At which share of Al replaced by Cd does the lattice parameter a of Al4GaAs5 (Cm) come to 13.33 Å, within 0.02 Å? Calculations with GFN1-xTB in tblite 0.8.0 are used to answer this. Only the following settings can be computed: 0, 8.33, 12.5 and 25 %.

The search begins at 8.33 %, which gives 13.28 Å. The result lies below the target. With only one run the trend is unknown, so 0 % is tried next and gives 13.17 Å. The last two runs define a straight line that meets the target at about 12.1 %. Running at the nearest available setting, 12.5 %, gives 13.32 Å. With this result the target of 13.33 Å is met within the tolerance, after three runs in total.